The minimum direct gap of YScGaN3 (Imm2) should reach 1.39 eV within 0.01 eV. The pressure is varied to find the point. Method: PBEsol, program: VASP. The available settings are 0, 5, 10 and 15 GPa. No others can be run.

First setting 0 GPa. The value comes out as 1.55 eV. An extreme setting was used for the first run. The value it gave was too high. The search can only move one way from there. 5 GPa came next. It gave 1.52 eV. Not far enough yet. Going on to 10 GPa gives 1.45 eV. A straight line through the last two runs reaches the target at about 14.3 GPa. The nearest available setting is 15 GPa. It gives 1.39 eV. The value is within the tolerance. The target was 1.39 eV. Runs made: four runs.